Target density for Re (hcp): search over pressure

The aim is to find the pressure at which the density of Re (hcp) reaches 21.63 g/cm³, within 0.03 g/cm³. This is determined by calculations with PBEsol in the unnamed plane-wave code. Calculations are available only at the following settings: 0, 2.5, 5, 7.5 and 10 GPa.

The search starts at 0 GPa, with a result of 21.24 g/cm³.

It is known that pressure raises the density. As the value was too low, the search moved to 5 GPa, and the result was 21.51 g/cm³.

The linear estimate from the last two runs is about 7.2 GPa. The run is made at 7.5 GPa, the nearest available setting, and gives 21.64 g/cm³.

The deviation from the target is within the tolerance. The search therefore ends.

The runs described above are given in the table below in chronological order.

```
pressure (GPa)  density (g/cm³)
0                         21.24
5                         21.51
7.5                       21.64
```